Setting the ionisation energy of NiCl2 (single layer) by biaxial strain in its plane

The aim here is to find the biaxial strain in its plane at which NiCl2 (single layer) has an ionisation energy of 6.256 eV, give or take 0.010 eV. Each run uses PBEsol in the unnamed plane-wave code. The available settings are limited to -1.2, 0, +1.2 and +2.4 %.

First up is 0 %, giving 6.331 eV. This is too high, and the right direction is not yet known. At -1.2 %, the second run gives 6.251 eV. This is close enough to 6.256 eV, and the search ends.